Target: an entropy at 298 K of 27.1 J/(K·mol of atoms) for GaAs (zinc blende), within 0.3 J/(K·mol of atoms), to be reached by adjusting the share of As replaced by P. Runs use PBEsol in VASP. The settings open to us are limited to 0, 25, 50, 75 and 100 %.

At 100 % the result is 26.2 J/(K·mol of atoms).

75 % comes next, because the first run, made at an extreme setting, gave too low a value and left settings on one side only. Result: 27.9 J/(K·mol of atoms).

Search ends without a match. 27.1 J/(K·mol of atoms) lies between the results of the neighbours 75 % and 100 %, yet both miss the tolerance. 75 % comes closest at 27.9 J/(K·mol of atoms), and linear interpolation puts the target near 87 %.